### Memo: which of the films that contain oxygen meets the wanted minimum direct gap

This memo covers a search through 13 films that contain oxygen for a minimum direct gap of 3.019 eV, with a tolerance of 0.100 eV. I run HSE06 calculations in VASP 6.6.1 on one candidate at a time.

The table below lists the mean nearest-neighbour distance of each candidate from earlier calculations.

| candidate | crystal structure | film | mean nearest-neighbour distance (Å) |
|---|---|---|---|
| ZrGeO4(101) | I4_1/a | 8.8 Å | 1.8106 |
| LiInSi2O6(001) | C2/c | 5.1 Å | 1.6784 |
| SnO2(101) | rutile | 8.0 Å | 2.0201 |
| In2O3(0001) | R-3c | 7.3 Å | 2.0580 |
| GaSiO3(11-20) | P-31m | 7.0 Å | 1.7440 |
| Ta2O5(001) | C2/c | 8.0 Å | 1.8371 |
| KTlO(010) | C2/m | 3.6 Å | 2.4436 |
| NbAlO4(010) | P2_12_12 | 9.9 Å | 1.8512 |
| TaNO(100) | P2_1/c | 4.9 Å | 1.9481 |
| Ta2ZnO6(001) | P4_2/mnm | 13.7 Å | 1.9128 |
| SrGeTeO6(11-20) | P312 | 5.1 Å | 1.8670 |
| CaAl2O4(010) | P2_1/m | 3.8 Å | 1.9153 |
| La2O3(10-11) | P-3m1 | 8.9 Å | 2.2803 |

Earlier results for films that contain oxygen show that those with a larger mean nearest-neighbour distance mostly have a smaller minimum direct gap. This relation guides the choice among the candidates. I began with GaSiO3(11-20). Its minimum direct gap comes out as 4.681 eV. Above the target, so next comes In2O3(0001), whose mean nearest-neighbour distance is larger at 2.0580 Å. It gives 3.016 eV. This is the crystal I was looking for, so the search ends here.